The search asks which of 9 crystals that contain arsenic has an effective electron mass of 0.8 mₑ, within 0.1 mₑ. The effective electron mass is calculated with r2SCAN+D3(BJ) in GPAW 26.7.0, one candidate at a time. Earlier calculations give the band gap of each candidate, and these values are listed in the following table.

```
candidate         band gap (eV)
AsF5 (P6_3/mmc)             5.8
As2SeS2 (I4_1md)            1.9
Ga4As3P (Cm)                1.2
As2Te3 (Pnma)               0.3
As2Te3 (C2/m)               0.5
As2S3 (P2_1/c)              2.1
AlB4As2N3 (Cm)              0.9
As2Se3 (Pnma)               0.9
AsS (P2_1/c)                1.8
```

Since earlier results for crystals that contain arsenic show that those with a larger band gap mostly also have a larger effective electron mass, the band gap served as a guide in choosing the next candidate.

A first calculation, for As2Se3, returns 0.3 mₑ.

The result is too low. A crystal with a larger band gap is chosen next, namely As2S3, with 2.1 eV, and the calculation gives 1.0 mₑ.

From a straight line through the previous two points, the target should correspond to a band gap of about 1.8 eV. The candidate nearest to this is AsS, with 1.8 eV, which gives 0.8 mₑ.

That result matches the target of 0.8 mₑ, so this crystal is the one that was sought.